# Screening crystals of two elements for a target mean nearest-neighbour distance

Among 13 crystals of two elements, a crystal with a mean nearest-neighbour distance of 2.55 Å, within 0.04 Å, was sought. Candidates were calculated one after another with SevenNet-l3i5 in SevenNet.

For all candidates, the mean atomic mass had already been established. It is listed below.

| candidate | mean atomic mass (u) |
|---|---|
| V3Ga (Pm-3n) | 56 |
| BeNi (CsCl type) | 34 |
| SiGe5 (P3m1) | 65 |
| Co4Ir (C2/m) | 86 |
| CrH2 (fluorite) | 18 |
| WSb2 (I4/mcm) | 142 |
| Y3Al2 (P4_2/mnm) | 64 |
| Si7Sn (P-43m) | 39 |
| SrSi2 (I4_1/amd) | 48 |
| CO2 (fluorite) | 15 |
| SiC (R3m) | 20 |
| TaGe3 (I4/mmm) | 100 |
| PtRu3 (R-3m) | 125 |

The choice was guided by earlier results for crystals of two elements, in which a higher mean atomic mass mostly went with a larger mean nearest-neighbour distance. The calculation for Si7Sn, the first candidate, gave 2.41 Å. To bring the value up, the search moved to a higher mean atomic mass: V3Ga, with 56 u, gave 2.46 Å. A straight line through the last two results placed the target at a mean atomic mass of about 87 u. Of the remaining candidates, Co4Ir came nearest, with 86 u, and gave 2.49 Å. The value fell short of the target, and TaGe3, whose mean atomic mass of 100 u was higher, was calculated next. It gave 2.74 Å. The closest value obtained was 2.49 Å, for Co4Ir. The results up to that point, read together with the rule used to choose candidates, indicated that the wanted crystal would have a mean atomic mass between 86 u and 100 u. Because no remaining candidate had a mean atomic mass within that range, the search was concluded after four runs without a match.